**Tuning the strain along [110] under uniaxial stress to reach a chosen mean nearest-neighbour distance for AlAgPtRu2 (I4mm)**

The exercise asked at which strain along [110] under uniaxial stress the mean nearest-neighbour distance of AlAgPtRu2 (I4mm) reached 2.6526 Å, within 0.0010 Å. Calculations with MACE-MPA-0 in MACE 0.3.16 were used to answer it. The available settings were 0, +1.5, +3 and +4.5 %, and no calculations were made between or beyond them.

Starting at +4.5 %, we found 2.6239 Å. With the first run at the end of the available range and its result too low, every remaining candidate lay on one side. We took +1.5 % next and obtained 2.6422 Å. Treating the last two results as lying on a straight line gave an estimate of about -0.2 %, so the next run was made at 0 %, yielding 2.6523 Å. The result was close enough to 2.6526 Å, within the tolerance, and the search stopped here.